## Searching crystals of space group Pmm2 that contain nickel for a crystal with a given longitudinal speed of sound

The task is to find which of 13 crystals of space group Pmm2 that contain nickel has a longitudinal speed of sound of 7.0 km/s, within 0.1 km/s. The longitudinal speed of sound is calculated for one candidate at a time with MACE-MPA-0 in MACE 0.3.16. The mean atomic mass of each candidate is already known and is listed below.

\begin{tabular}{lr}
\hline
candidate & mean atomic mass (u) \\
\hline
CrNi6Mo & 62.5 \\
Fe2CoNi & 57.3 \\
Al8Co3Ni2Cu3 & 43.8 \\
NiIrW2 & 154.6 \\
NiCu4PdSn2 & 82.1 \\
CoNiPt2 & 126.9 \\
FeCoNi6 & 58.4 \\
Ti2Al3Ni & 39.2 \\
Co6NiPd & 64.8 \\
Co6NiRu & 64.2 \\
Fe3Ni4Pd4Pt & 85.3 \\
FeCoNi2 & 58.0 \\
CoNi6Pd & 64.7 \\
\hline
\end{tabular}

Earlier results for crystals of space group Pmm2 that contain nickel show that those with a higher mean atomic mass mostly have a lower longitudinal speed of sound. The search uses this to choose the next candidate.

Calculation of CrNi6Mo comes first and gives 6.2 km/s. Since the value is below the target, a crystal with a lower mean atomic mass is chosen next. This is Ti2Al3Ni, at 39.2 u, and it gives 7.1 km/s. The value meets the target 7.0 km/s within the tolerance, so this crystal is the result of the search.